At which pressure does the change in volume per atom of ZnCO3 (R-3c) come to -7.869 %, within 0.500 %? PBEsol calculations in VASP 6.6.1 were used to find out. The available runs covered 5, 10, 15 and 20 GPa, and nothing in between or beyond.

A first calculation at 15 GPa returned -9.093 %. This was too low. With only one run, the direction was not yet known, so a second run was made at 20 GPa. It gave -11.311 %. The last two runs, joined by a straight line, indicated about 12.2 GPa. At 10 GPa, the closest available, the result was -6.556 %. The search was closed with no setting inside the tolerance. Results for 10 GPa and 15 GPa, which were neighbours in the available set, lay on either side of -7.869 %. 15 GPa gave the closer value, -9.093 %. A straight-line fit between them reached the target at approximately 12.6 GPa.